Target band gap of BN (wurtzite): scan over strain along [11-20] under uniaxial stress

This search looked for the strain along [11-20] under uniaxial stress at which BN (wurtzite) had a band gap of 4.887 eV, within 0.010 eV. All runs used LDA in PySCF. The calculations started from crystal structures that had been relaxed with PBE. The available settings were -2.4, -1.6, -0.8 and 0 %, and no runs were made at other values.

We started at 0 %, which gave 5.108 eV. The opening run sat at one end of the range of settings, and its result was too high. That left settings on one side only, and the run at -0.8 % that followed gave 5.043 eV. The last two runs, joined by a straight line, pointed to about -2.72 %. The next run was therefore made at -2.4 %, the nearest available setting, and gave 4.892 eV. That result was close enough to 4.887 eV, so the search stopped after three runs.